**Adjusting strain along [0001] under uniaxial stress to reach a target density for La2LuY3O9 (P3m1)**

Goal: a density of 6.771 g/cm³ for La2LuY3O9 (P3m1), within 0.006 g/cm³, by adjusting the strain along [0001] under uniaxial stress. All runs use r2SCAN in VASP. The available settings are -3.6, -2.4, -1.2 and 0 %. I cannot run the calculation at any other value.

The first run, at -1.2 %, gives 6.696 g/cm³.

So far the result has been too low. Stretching a crystal usually lowers its density, which is why I chose -3.6 % for the next run. The result was 6.773 g/cm³.

The value is within the tolerance, which completes the search in two runs.